**Finding a crystal with a target volume per atom among crystals of space group I4/mmm**

The task is to pick, from 15 crystals of space group I4/mmm, a crystal whose volume per atom is 6.109 Å³, within 0.700 Å³. The volume per atom is computed with PBE in VASP, one candidate after another.

The table below lists the mean atomic mass of each candidate, which is known in advance.

```
candidate   mean atomic mass (u)
C                             12
MgFe2B2                       32
V4Rh4Si6Ge                    57
YAl8Cu4                       43
TmAl8Ni4                      48
TiGa2                         62
Mn3Al                         48
InSn3                        118
HfTi2CN2                      52
TiAl2                         34
Ta3NbAl4                      93
FeCo2Ni2                      58
TiIn2                         93
Eu2ZnSe3                     101
Zr2HfS6                       61
```

Among crystals of space group I4/mmm, the earlier results show a trend: a higher mean atomic mass mostly comes with a larger volume per atom. This tells us where to look.

Starting with TiGa2, the calculated volume per atom is 16.539 Å³. The value is above the target. A crystal with a lower mean atomic mass is needed, so I took C (mean atomic mass of 12 u), and it gives 6.021 Å³. That does it: C gives 6.021 Å³, close enough to 6.109 Å³. The search took two runs.